### A hunt through crystals that contain aluminium for a given minimum direct gap

We look among 9 crystals that contain aluminium for a minimum direct gap of 3.03 eV, within 0.10 eV. The minimum direct gap is computed for a single candidate at a time, using LDA in Elk 10.4.9. The structures themselves were not relaxed here. That was done before, with PBE. Here are the candidates with their mean atomic mass, which is already known.

\begin{tabular}{lrr}
\hline
candidate & structure & mean atomic mass (u) \\
\hline
Al3BiSb2 & I-4m2 & 88.91 \\
Ga3AlAs4 & P-4m2 & 66.98 \\
GaAlSb2 & P-4m2 & 85.06 \\
TaAlO4 & Cmmm & 45.32 \\
AlCl3 & R-3c & 33.33 \\
Al2AsP & R3m & 39.96 \\
LuAlGaN3 & Imm2 & 52.28 \\
Al3SbAs2 & P3m1 & 58.76 \\
YScAl2O6 & P-3m1 & 28.38 \\
\hline
\end{tabular}

Among crystals that contain aluminium, a higher mean atomic mass mostly goes with a smaller minimum direct gap, according to earlier results. The search uses this to pick the next candidate.

For Al3SbAs2, the first candidate, the minimum direct gap is 0.42 eV. Too low. YScAl2O6 has a lower mean atomic mass, namely 28.38 u, so it comes next. It gives 4.01 eV. A linear estimate puts the ideal mean atomic mass at about 36.67 u. Among those left, Al2AsP is nearest with 39.96 u. It gives 1.97 eV. A linear estimate points to a mean atomic mass near 33.94 u. The nearest remaining candidate is AlCl3, with 33.33 u. Its result is 3.00 eV. This is the crystal the search was looking for.